### ZrWMo2N4 (P2/m): setting the lattice parameter b by pressure

For ZrWMo2N4 (P2/m), the lattice parameter b depends on pressure. Which value gives 2.8836 Å, within 0.0007 Å? AM05 calculations in SIESTA 5.4.2 decide. Each run must use one of the listed settings. These are 0, 1.5, 3 and 4.5 GPa.

We start at 0 GPa. The result is 2.8932 Å. We know that pressure usually shortens the lattice parameters. The current value is too high. This points to 1.5 GPa as the next setting. The result is 2.8879 Å. A straight line through the last two runs reaches the target near 2.7 GPa. The closest available setting is 3 GPa. It gives 2.8833 Å. That is close enough to 2.8836 Å. The search stops after three runs.